Finding the pressure at which the Fermi velocity of HfAu2 (I4/mmm) is 3.11 ×10⁵ m/s, within 0.01 ×10⁵ m/s, took several r2SCAN+SOC calculations in VASP, which I describe below. For the structures, I took the ones previously relaxed with r2SCAN. Runs are possible only at 0, 3, 6 and 9 GPa, so that is the set of settings to choose from.

The first setting was 0 GPa, with a result of 3.17 ×10⁵ m/s.

With the first run at the very end of the range and its value too high, there was just one direction left to go. 3 GPa came next and gave 3.11 ×10⁵ m/s.

Since this lies within the tolerance, the search was complete after two runs.